Calculations with PBE, run in the unnamed plane-wave code, can tell us at which biaxial strain in the (010) plane the minimum direct gap of YTaO4 (P2/c) comes to 4.382 eV, within a tolerance of 0.008 eV. Only the following settings can be computed: -1, 0, +1 and +2 %.

We begin at 0 %, which gives 4.444 eV. That is too high, and a single run does not show which way to move, so a second run is made at +2 %. It gives 4.365 eV.

With the target caught between 0 % and +2 %, a run at +1 % comes next. The result is 4.407 eV. Two adjacent settings, +1 % and +2 %, produce results on opposite sides of 4.382 eV, but both are too far from it to count. The search therefore finds no suitable setting. The closest result belongs to +2 %, at 4.365 eV, and linear interpolation between the two puts the target near +1.6 %.